Screening crystals of four elements for a specified mean nearest-neighbour distance

Calculations with AM05 in VASP 6.6.1 are used to find, among 11 crystals of four elements, one whose mean nearest-neighbour distance equals 2.971 Å within 0.040 Å. One candidate is calculated at a time.

For every candidate, the mean atomic mass is available in advance, as shown here.

| candidate | structure | mean atomic mass (u) |
|---|---|---|
| HfPbSO2 | P4/mmm | 90 |
| Zr2HfTiO8 | P-1 | 45 |
| Ru3OsGeSn3 | P1 | 115 |
| MgCdTeS | Cm | 74 |
| YAl4BN6 | P3m1 | 24 |
| GeBiSbTe4 | I-4m2 | 131 |
| Sr2MgWO6 | Fm-3m | 48 |
| AlGaIn2N4 | Cm | 48 |
| TiAlWMo | F-43m | 89 |
| ScAlBN3 | P3m1 | 21 |
| Sc2GeTe2Se2 | I-4m2 | 82 |

In earlier results for crystals of four elements, the mean nearest-neighbour distance was mostly larger when the mean atomic mass was higher. This tendency is used to select among the candidates. TiAlWMo is taken first. Its mean nearest-neighbour distance comes out as 2.705 Å. This result is too low. A crystal with a higher mean atomic mass is therefore next. This is Ru3OsGeSn3, with a mean atomic mass of 115 u. It gives 2.558 Å. Ru3OsGeSn3 moved the result away from the target, showing that the mean atomic mass is not all that matters. Since the result is below target, GeBiSbTe4 is chosen for its higher mean atomic mass of 131 u. It gives 2.999 Å. The search therefore ends with this crystal, having required three runs in total.